At which pressure does the mean nearest-neighbour distance of Si2Ge3Sn (P3m1) reach 2.426 Å, within 0.001 Å? PBEsol calculations in GPAW answer this. Runs are possible at 0, 1, 2 and 3 GPa, and at no other setting.

A first run at 0 GPa returns 2.437 Å.

We know that pressure usually brings the atoms closer together. With the current value too high, this points to 2 GPa, which yields 2.416 Å.

A straight line through the last two runs reaches the target at about 1.0 GPa. The nearest available setting, 1 GPa, gives 2.426 Å.

That is close enough to the target 2.426 Å, and the search ends. It takes three runs in total.